# Selecting a candidate by minimum optical phonon frequency from crystals that contain arsenic

Using Quantum ESPRESSO with PBEsol, 11 crystals that contain arsenic are screened one at a time for a minimum optical phonon frequency of 46.19 cm⁻¹, within 2.00 cm⁻¹. For guidance, the table gives the already known mean atomic mass of every candidate.

\begin{tabular}{lrr}
\hline
candidate & structure & mean atomic mass (u) \\
\hline
Ca4SbAsO & I4mm & 53.28 \\
Al3BiAs2 & Imm2 & 73.30 \\
AlGa3Sb2As2 & P-4m2 & 78.69 \\
K4Ag2BiAs & Amm2 & 82.00 \\
Li2AuAsTe4 & P-42m & 99.52 \\
Hg2AsI & R3m & 150.75 \\
Al4SbAs2P & Pm & 51.31 \\
ScAlAs2 & P3m1 & 55.45 \\
CaNi2As2 & I4/mmm & 61.46 \\
AlGaAsP & R3m & 50.65 \\
TaCd2SbAs4 & Pmm2 & 103.40 \\
\hline
\end{tabular}

Within crystals that contain arsenic, the mean atomic mass and the minimum optical phonon frequency have tended to move in opposite directions: those with a higher mean atomic mass mostly have a lower minimum optical phonon frequency. This informs the choice.

A first calculation for Li2AuAsTe4 returns 20.03 cm⁻¹.

Since the result falls short, CaNi2As2 is chosen for its lower mean atomic mass of 61.46 u. Result: 40.33 cm⁻¹.

The value is below target. A lower mean atomic mass should help, so Ca4SbAsO (mean atomic mass 53.28 u) was run next and gives 87.95 cm⁻¹.

On a linear estimate, the target corresponds to a mean atomic mass of about 60.45 u. Running ScAlAs2, the closest remaining candidate at 55.45 u, gives 45.67 cm⁻¹.

The crystal meets the requirement, so no further candidates are checked. Total: four runs.